A density of 5.590 g/cm³, within 0.300 g/cm³, is the target for a search among 14 crystals that contain germanium. Each candidate is calculated in turn with PET-MAD-S 1.6 in UPET.

For every candidate, the mean atomic mass is available in advance, as listed here.

```
candidate,structure,mean atomic mass (u)
W5Si2Ge,Ima2,131.0
GeSnSe2,Cm,87.3
ZnGeAsP,R3m,61.0
Ir3Ge7,Im-3m,108.5
Sc2GeTe3Se,Imm2,89.2
Si9Ge5,Cm,44.0
Ge2SnS3,Immm,60.0
PdPtSiGe,Pmc2_1,100.6
SiGeSeS3,P1,46.0
K2GeSnCl6,P4/mmm,48.2
LaAl2Ge2,P-3m1,67.6
Si3Ge2C,Cmc2_1,40.3
TiNbSi3Ge,C2,49.6
ZrSi5Ge6,P3m1,55.6
```

Among crystals that contain germanium, a higher mean atomic mass has mostly gone with a higher density in earlier results. The choice of candidate is guided by this.

Calculation of the first candidate, PdPtSiGe, yields 10.690 g/cm³. A lower mean atomic mass is sought because the last value is too high. The candidate ZnGeAsP (61.0 u) is taken and gives 4.710 g/cm³. The last two results, joined by a straight line, point to a mean atomic mass of about 66.8 u. The candidate LaAl2Ge2, with 67.6 u, lies closest and gives 5.009 g/cm³. A straight line through the last two results puts the target at a mean atomic mass of about 80.4 u. Of the remaining candidates, GeSnSe2 comes nearest (87.3 u) and gives 5.576 g/cm³. The crystal sought is thereby found, and no further candidates are examined.